So we have 10 crystals of space group I4/mmm to pick from. Target bulk modulus: 197 GPa, tolerance 7 GPa. Calculations are PBE in VASP, one crystal at a time.

Each candidate has a known mean nearest-neighbour distance from earlier calculations. They are listed below.

```
candidate,mean nearest-neighbour distance (Å)
LiAl3,2.851
MoSi2,2.605
Ca2Sb,3.214
BaCu2Se2,2.701
WSi2,2.613
CrSi2,2.470
K5Ca2P3,3.238
PtBi2,2.997
SnPb4Se5,3.071
Sc2SeO2,2.299
```

Here is a useful trend. Among crystals of space group I4/mmm, when the mean nearest-neighbour distance is larger, the bulk modulus is mostly lower. Earlier results show this. We follow it.

Let's begin with PtBi2. We get 51 GPa. That's below the target. We go for a smaller mean nearest-neighbour distance: CrSi2, with 2.470 Å. Result: 195 GPa. That is within the tolerance of the target. So we have found it, after two runs.